Task: find the pressure at which AlGaBN3 (P3m1) has a lattice parameter a of 2.94 Å (tolerance 0.01 Å). Method: PBE, in VASP. Given: calculations can be carried out at 0, 4, 8 and 12 GPa and at no intermediate or further setting.

The first run is at 0 GPa and gives 2.99 Å. The value is too high. Given that pressure usually shortens the lattice parameters, the appropriate next setting is 4 GPa. The run with 4 GPa gives 2.97 Å. Not yet at the target, though moving toward it. Run at 8 GPa: 2.96 Å. Since the last step did not go far enough, the next run is further on, at 12 GPa. Result: 2.94 Å. 2.94 Å at 12 GPa is within the tolerance. Search finished after four runs.